Which of 8 films that contain zirconium has a surface energy of 1.43 J/m², within 0.04 J/m²? To find out, we calculate the surface energy with LDA in SIESTA, one candidate at a time.

Previous calculations provide a starting point: the mean nearest-neighbour distance of each candidate, shown here.

| candidate | crystal structure | film | mean nearest-neighbour distance (Å) |
|---|---|---|---|
| ZrTiO4(001) | I4_1/a | 5.2 Å | 1.87 |
| Zr3CN2(010) | Immm | 9.3 Å | 2.20 |
| ZrTiSi2(100) | Pmn2_1 | 9.2 Å | 2.48 |
| Zr2AuIrSn2(11-20) | R3m | 6.8 Å | 2.67 |
| ZrHfO4(010) | Pc | 15.1 Å | 2.05 |
| ZrHf3O8(010) | Cmmm | 10.4 Å | 2.00 |
| ZrNiSi2(010) | Pmn2_1 | 17.2 Å | 2.41 |
| ZrIr3(111) | Cu3Au type | 6.9 Å | 2.71 |

Earlier results for films that contain zirconium offer a useful guide: those with a larger mean nearest-neighbour distance mostly have a higher surface energy as well.

1. Our first calculation, for Zr3CN2(010), gives 1.86 J/m².
2. That is too high, so the next pick has a smaller mean nearest-neighbour distance: ZrHf3O8(010), at 2.00 Å. It gives 1.48 J/m².
3. The result is above the target, so we turn to a crystal with a smaller mean nearest-neighbour distance, namely ZrTiO4(001) (1.87 Å), which gives 1.40 J/m².

This crystal fits the target of 1.43 J/m², and the search ends here.